We want to know the thickness of a film with (11-20) faces at which AgHF2 (R-3m) has a band gap of 2.507 eV, to within 0.040 eV. The runs below were done with PBEsol in GPAW. Results can be looked up for the settings 3.7, 5.6, 7.4 and 9.3 Å, but not for any intermediate setting.

At 9.3 Å, the first run gives 1.704 eV. The first run was made at an extreme setting, and the result was below the target. Only one side of the range is left to try. With 5.6 Å the value is 1.987 eV. Right direction, not far enough. The next run is at 3.7 Å, which gives 2.492 eV. With this result the target of 2.507 eV is met, and the search ends.